The question is at which pressure the density of HfTiV2O8 (P2) reaches 5.469 g/cm³, within 0.009 g/cm³. Calculations with PBEsol in SIESTA 5.4.2 answer it. No runs can be made at settings other than 0, 1.5, 3 and 4.5 GPa.

Run 1: 0 GPa. Result: 5.445 g/cm³.

Status: the value is too low. Known relation: pressure raises the density. Next setting: 1.5 GPa. Result: 5.492 g/cm³.

Between 0 GPa and 1.5 GPa there is no further setting. Their results enclose the target of 5.469 g/cm³. Each result is outside the tolerance. The nearest is 1.5 GPa. It gives 5.492 g/cm³. The target would be reached at about 0.8 GPa on a straight line.